We look for the share of O replaced by Br that gives Al2O3 (R-3c) a lattice parameter c of 13.1737 Å, to within 0.0500 Å. Each run is a MACE-MPA-0+D3(BJ) calculation in MACE 0.3.16. Each run must use one of the listed settings. These are 0, 2.38, 4.17 and 16.67 %.

The first run, at 0 %, gives 13.0281 Å. The first run used the setting at one end of the range. Its result was too low. Only settings on one side remain, so 4.17 % comes next. It gives 13.2948 Å. Next comes a linear estimate. The last two runs point to about 2.3 %. At 2.38 %, the closest setting, the result is 13.1621 Å. That is close enough to 13.1737 Å. The search stops after three runs.

All runs so far appear in the next table. They are given in the order in which they were made.

```
share replaced (%)    c (Å)
0                   13.0281
4.17                13.2948
2.38                13.1621
```